## Adjusting pressure to set the mean nearest-neighbour distance of Rh (fcc)

The aim was a mean nearest-neighbour distance of 2.6942 Å for Rh (fcc), with a tolerance of 0.0020 Å, reached by varying the pressure. All runs were done in Quantum ESPRESSO 7.5 at the PBE level. Runs were available for 0, 2.5, 5, 7.5 and 10 GPa, and only for these.

A first run was made at 7.5 GPa. It gave 2.6861 Å. It is known that pressure usually brings the atoms closer together. With the value too low, 2.5 GPa was chosen next and gave 2.7019 Å. From the last two runs, a linear estimate placed the target near 4.9 GPa. Since 5 GPa was the closest available setting, it was used, giving 2.6938 Å. The result lay within the tolerance of the target, so no further runs were made.